The task is to determine the thickness of a film with (110) faces that brings the electron affinity of InN (zinc blende) to 4.247 eV within 0.030 eV. All runs use PBE in VASP 6.6.1. The crystal structures were relaxed beforehand with a different method, r2SCAN. Runs are available only at the following settings: 3.5, 7.1, 10.6 and 14.1 Å.

A first calculation at 14.1 Å returns 4.816 eV. The extreme setting used first gave a value above the target, so the search continues on one side only, with 10.6 Å. The result is 4.733 eV. The step was too small. Going further, to 7.1 Å, gives 4.592 eV. The result moved toward the target but did not reach it, so the search continues to 3.5 Å, which gives 4.240 eV. The result meets the target of 4.247 eV within tolerance. The search ends after four runs.